Calculations with RS-DDH in VASP 6.6.1 were used to find the biaxial strain in the (110) plane at which AgGaS2 (I-42d) has a band gap of 2.15 eV, within 0.01 eV. Structural relaxation had been carried out beforehand with HSE06. The settings at which runs are possible are limited to -1.6, -0.8, 0, +0.8 and +1.6 %.

At 0 %, the first run gave 2.18 eV. Too high a value was obtained, and one run does not show which way to go. A second run at +1.6 % gave 2.11 eV.

The last two runs, joined by a straight line, reach the target at about +0.69 %. The run at +0.8 %, the nearest available setting, gave 2.15 eV. The tolerance is met by this value, so the search was concluded.